**Screening films with (11-20) faces by surface energy**

The task is to find, among 9 films with (11-20) faces, one with a surface energy of 0.8 J/m² within 0.1 J/m². Candidates are calculated one after another using PBE in VASP.

The following table gives the mean nearest-neighbour distance for each candidate, as found in earlier calculations.

| candidate | crystal structure | film | mean nearest-neighbour distance (Å) |
|---|---|---|---|
| ZnSiN2(11-20) | R3m | 7.7 Å | 1.771 |
| ZrNbN2(11-20) | P-6m2 | 7.7 Å | 2.129 |
| MgTe(11-20) | wurtzite | 9.2 Å | 2.760 |
| Al2Ga3P5(11-20) | R3m | 3.9 Å | 2.304 |
| InBPN(11-20) | R3m | 8.5 Å | 1.774 |
| Zn3Se2S(11-20) | P3m1 | 6.0 Å | 2.369 |
| GaInCu2O4(11-20) | P-3m1 | 4.8 Å | 1.884 |
| Al2Ga3Sb3As2(11-20) | R3m | 4.3 Å | 2.535 |
| MgZn3SeS3(11-20) | R3m | 3.9 Å | 2.300 |

Earlier results for films with (11-20) faces show that those with a larger mean nearest-neighbour distance mostly have a lower surface energy, and we use this to guide the choice.

We start with ZnSiN2(11-20). Its surface energy is calculated to be 1.0 J/m².

Since the value is too high, we try GaInCu2O4(11-20), whose mean nearest-neighbour distance is larger at 1.884 Å. The result is 0.8 J/m².

This crystal meets the requirement, so no further candidates need to be checked.